Dependence of the minimum direct gap of CdZnS2 (Cm) on the shear strain between [100] and [010]

This section determines the shear strain between [100] and [010] that brings the minimum direct gap of CdZnS2 (Cm) to 1.332 eV, to within 0.004 eV, using PBEsol as implemented in Quantum ESPRESSO. Calculations are available only at the settings 0, +1.8, +3.6 and +5.4 %.

A first calculation at 0 % gives a value of 1.413 eV. First run: extreme setting, value too high. Only the settings on one side remain, so +3.6 % comes next. Result: 1.365 eV. A linear estimate from the last two results places the target near +6.1 %. The closest setting that can be used is +5.4 %, and it yields 1.331 eV. This is close enough to the target of 1.332 eV, and the search stops.